A search among crystals that contain nitrogen for a given band gap

We want to find, among 12 crystals that contain nitrogen, one whose band gap is 3.3 eV to within 0.2 eV. Each candidate is calculated in turn with HSE06 in the unnamed code. The crystal structures used here had been relaxed beforehand with r2SCAN+rVV10.

Each candidate's mean atomic mass is known in advance, as shown in the following table.

| candidate | structure | mean atomic mass (u) |
|---|---|---|
| Ga2BrN | P-6m2 | 58 |
| Al3B5P2N6 | P3m1 | 18 |
| BN | P6_3/mmc | 12 |
| CuCNO | Cm | 26 |
| GaInSbN | Cm | 80 |
| BN | zinc blende | 12 |
| In2IN | P-6m2 | 93 |
| InBN2 | P-3m1 | 38 |
| In2BrN | P-6m2 | 81 |
| GaB2PN2 | Amm2 | 25 |
| AgCNO | Cm | 37 |
| AlBN2 | P-3m1 | 16 |

Among crystals that contain nitrogen, a higher mean atomic mass has mostly gone together with a smaller band gap in earlier results. We use this to choose the next candidate.

1. The first candidate is GaB2PN2, and its band gap comes out as 1.6 eV.
2. Below target. The next choice is BN (P6_3/mmc), with a lower mean atomic mass of 12 u. Its result is 5.5 eV.
3. The linear estimate from the last two results is a mean atomic mass of about 19 u, so we take Al3B5P2N6, whose mean atomic mass of 18 u is nearest among those left. It gives 0.6 eV.
4. A straight line through the last two results puts the target at a mean atomic mass of about 15 u. Of the remaining candidates, AlBN2 comes nearest with 16 u, and it gives 3.3 eV.

Since the result agrees with the target value, 3.3 eV, within the tolerance, this is the crystal we wanted.